The share of Se replaced by S required for a set lattice parameter a in Gd2SeO2 (P-3m1)

For Gd2SeO2 (P-3m1), the lattice parameter a depends on the share of Se replaced by S. Using PBE in VASP 6.6.1, we search for the share of Se replaced by S that gives 3.8782 Å, within 0.0020 Å. Consider only 0, 25, 50, 75 and 100 %, since runs at any other setting are not possible here.

The first run, at 100 %, gives 3.8683 Å. The first value is too low, and it was obtained at an end of the range. Only one direction is left. Setting 75 % gives 3.8793 Å. The tolerance is satisfied, and the search is complete. An interpolation between the calculated points places an exact 3.8782 Å at roughly 77.5 %.